The aim is to find the pressure at which the density of ZnSiAs2 (I-42d) reaches 4.73 g/cm³, within 0.01 g/cm³. This is determined by calculations with r2SCAN in the unnamed code. Calculations are available only at 0, 0.5, 1, 1.5 and 2 GPa.

The first setting tested was 0 GPa, giving 4.71 g/cm³. It is known that pressure raises the density. Because the current value is too low, 1 GPa was chosen next, and it yielded 4.77 g/cm³. A linear estimate from the last two results places the target near 0.33 GPa. The closest available setting is 0.5 GPa, which gave 4.74 g/cm³. The target of 4.73 g/cm³ is thereby met within the tolerance, and the search was stopped.

For reference, the runs described above are tabulated below in order of execution.

| pressure (GPa) | density (g/cm³) |
|---|---|
| 0 | 4.71 |
| 1 | 4.77 |
| 0.5 | 4.74 |